At what share of Te replaced by Bi does the lattice parameter c of BeTe (wurtzite) reach 6.5383 Å, within 0.0100 Å? Calculations with PET-OMat-S+D3(BJ) in UPET answer this. Runs are possible only at 0, 5.56, 12.5 and 25 %.

At 25 %, the result is 6.7010 Å. The value from the first run is too high. That run used an extreme setting, so every remaining setting lies on one side. We try 5.56 % next and get 6.4966 Å. Assuming a straight line through the last two runs, the target falls at about 9.5 %. The nearest setting, 12.5 %, gives 6.5443 Å. This meets the target, 6.5383 Å, within the tolerance. The search took three runs.

Below is every run so far, listed in order of execution.

| share replaced (%) | c (Å) |
|---|---|
| 25 | 6.7010 |
| 5.56 | 6.4966 |
| 12.5 | 6.5443 |